Share of K replaced by Rb as a handle on the lattice parameter a of KNbO3 (R3m)

Using r2SCAN in the unnamed plane-wave code, we vary the share of K replaced by Rb for KNbO3 (R3m) until its lattice parameter a comes to 5.7122 Å, within 0.0050 Å. Runs are possible only at the following settings: 0, 33.3, 66.7 and 100 %.

Our first run is at 66.7 %. It yields 5.7448 Å. We are above the target and cannot yet tell which way to move, so we run at 33.3 %. The result is 5.7121 Å. This is within the tolerance, so the search ends here. An interpolation between the runs puts the exact value of 5.7122 Å at about 33.4 %.